This section determines, by PBEsol calculations in GPAW, the pressure that brings the mean nearest-neighbour distance of In2CuSn (C2/m) to 2.799 Å with a tolerance of 0.001 Å. It should be borne in mind that the workflow permits runs at 0, 0.5, 1, 1.5 and 2 GPa alone.

A first calculation at 0.5 GPa returns 2.794 Å.

It is known that pressure usually brings the atoms closer together. With the present value too low, the search therefore moves to 0 GPa, which returns 2.799 Å. The target is reached to within tolerance, and the search ends.